## Search over pressure for a chosen change in volume per atom of Ge5TeSe4 (C2/m)

For Ge5TeSe4 (C2/m), the pressure is varied until the change in volume per atom reaches -0.82 % within 0.10 %. All runs use r2SCAN in GPAW. Only the settings 0.5, 1, 1.5 and 2 GPa are supported for runs.

The search starts at 1.5 GPa, where the result is -2.44 %.

With one result too low and no direction known, the next run goes to 0.5 GPa. It gives -0.86 %.

That lies within the tolerance, which ends the search.